# A search among crystals of the CsCl type for a chosen elastic constant C12

Among 13 crystals of the CsCl type, one was sought whose elastic constant C12 came to 99 GPa, to within 6 GPa. The candidates were calculated one by one with PBEsol, using Quantum ESPRESSO.

The table below lists the mean nearest-neighbour distance of the candidates, taken from earlier calculations.

| candidate | mean nearest-neighbour distance (Å) |
|---|---|
| ZnRh | 2.5736 |
| AlFe | 2.4639 |
| HfOs | 2.7921 |
| ZrZn | 2.8476 |
| VMn | 2.4567 |
| MgHg | 2.9762 |
| AlPd | 2.6362 |
| BeCu | 2.3042 |
| CsF | 3.1011 |
| FePt | 2.6074 |
| RbCl | 3.3622 |
| YHg | 3.1749 |
| BaHg | 3.5448 |

Previous results had indicated that, among crystals of the CsCl type, a larger mean nearest-neighbour distance usually meant a lower elastic constant C12, and candidates were chosen with this in view. For HfOs, the first candidate, the elastic constant C12 was 143 GPa. This was too high, so a crystal with a larger mean nearest-neighbour distance was taken next: CsF, whose mean nearest-neighbour distance was 3.1011 Å. It gave 6 GPa. A straight line through the two most recent results met the target at a mean nearest-neighbour distance of about 2.8913 Å. Since ZrZn came nearest with 2.8476 Å, it was taken next and gave 103 GPa. It was thus the crystal that had been looked for, with a result matching the target of 99 GPa.